This section searches 9 crystals of space group I4/mmm for an effective hole mass of 0.585 mₑ, within 0.060 mₑ. Calculations are done individually with the unnamed code, using r2SCAN.

Values of band gap for each candidate, from earlier calculations, are listed below.

```
candidate      band gap (eV)
Ba4ZrHf2PbO12            3.0
Sr3Sn2O7                 3.0
Ba3Ga2O6                 1.4
Sr3Hf2O7                 4.3
YAl4N5                   1.2
K2Na3Cl5                 5.6
Pb8Te4SeS3               0.3
YSc4N5                   0.3
Na4LiH5                  4.3
```

In earlier results for crystals of space group I4/mmm, band gap and effective hole mass mostly increase together. Candidates are chosen accordingly.

First run: Ba3Ga2O6, with an effective hole mass of 1.204 mₑ.

Since the value is above the target, Pb8Te4SeS3 is chosen next for its smaller band gap of 0.3 eV. It yields 0.104 mₑ.

Fitting a straight line to the last two points, the target corresponds to a band gap near 0.8 eV. YAl4N5, at 1.2 eV, is the nearest candidate left and yields 0.325 mₑ.

The three runs completed do not yield the wanted crystal. Taken together with the search rule, they bound its band gap between 1.2 eV and 1.4 eV. None of the candidates not yet computed has a band gap in that interval, so the search stops here. The closest result was YAl4N5's, at 0.325 mₑ.